For Al2GaP3 (Imm2) we search for the share of P replaced by As that gives a volume per atom of 20.2 Å³ within 0.1 Å³. Each run is a MACE-MPA-0+D3(BJ) calculation in MACE 0.3.16. The setup allows runs at 0, 33.3, 66.7 and 100 % and at nothing in between.

A first calculation at 100 % yields 22.8 Å³. Because the first run already used an extreme setting and its value was too high, the search can only move in one direction. We tried 66.7 % next, which gives 21.9 Å³. The linear estimate from the two latest results is about 4 %. At 0 %, the nearest available setting, the result is 20.2 Å³. The result lies within the tolerance, and we stop the search at this point.